The candidates are 11 films with (100) faces that contain oxygen. The goal is an electron affinity of 5.15 eV, within 0.10 eV. We calculate the electron affinity of one candidate after another, with PBE in GPAW 26.7.0.

Earlier calculations give the band gap of each candidate. The table lists them.

| candidate | crystal structure | film | band gap (eV) |
|---|---|---|---|
| SrTiO3(100) | I4/mcm | 5.6 Å | 3.1 |
| NbVO5(100) | Pmn2_1 | 5.6 Å | 2.2 |
| ZnSiO3(100) | C2/m | 11.8 Å | 1.3 |
| WO3(100) | P4/ncc | 10.7 Å | 1.3 |
| PbSbBrO2(100) | I4mm | 5.9 Å | 1.2 |
| HfTiO4(100) | I-4m2 | 7.8 Å | 3.0 |
| KClO3(100) | Pnma | 6.9 Å | 5.6 |
| SiO2(100) | C222_1 | 8.8 Å | 2.7 |
| HfSnO4(100) | C2/m | 10.5 Å | 1.7 |
| ZrO2(100) | I4_1/amd | 10.1 Å | 3.7 |
| TiO2(100) | rutile | 11.6 Å | 2.1 |

The rule for films with (100) faces that contain oxygen is simple. A larger band gap mostly comes with a smaller electron affinity. So band gap guides the search.

1. We begin with WO3(100) and get 7.24 eV.
2. That is too high. So a crystal with a larger band gap is next: HfTiO4(100), with 3.0 eV. It gives 3.86 eV.
3. Linear estimate for the band gap: about 2.4 eV. Nearest remaining candidate: NbVO5(100), with 2.2 eV. Result: 5.08 eV.

This crystal matches the target. The search ends.